Finding the right elastic constant C11 among crystals that contain scandium

To find which of 11 crystals that contain scandium reached an elastic constant C11 of 203.0 GPa, within 10.0 GPa, candidates were calculated singly with PET-OMat-S in UPET 0.3.1.

Earlier calculations had already given the formation energy of each candidate, as listed below.

| candidate | structure | formation energy (eV/atom) |
|---|---|---|
| CaMgSc4Se8 | F-43m | −1.636 |
| ScGa2N3 | P3m1 | −0.842 |
| Sc2InN3 | I4/mmm | −1.189 |
| ScVInC | P-6m2 | −0.456 |
| Sc3InB | Pm-3m | −0.394 |
| Sc5In2N7 | I-4m2 | −1.176 |
| Sc2HfN3 | P-3m1 | −1.985 |
| Sc3HfCu8 | R3m | −0.174 |
| Y2ScAlN4 | R-3m | −1.555 |
| LaScGaN3 | P3m1 | −0.956 |
| ScMn2Sb2 | P-3m1 | −0.155 |

For crystals that contain scandium, earlier results suggested that a higher formation energy usually meant a lower elastic constant C11, so the search followed that lead. The search began with ScMn2Sb2, which gave 70.2 GPa. The value was too low, pointing to a lower formation energy. The next candidate, ScGa2N3 with −0.842 eV/atom, gave 270.0 GPa. Joining the last two results with a straight line suggested a formation energy near −0.612 eV/atom. ScVInC, at −0.456 eV/atom, was the nearest remaining choice and gave 199.3 GPa. This was the crystal in question, since its value lay within the tolerance of the target.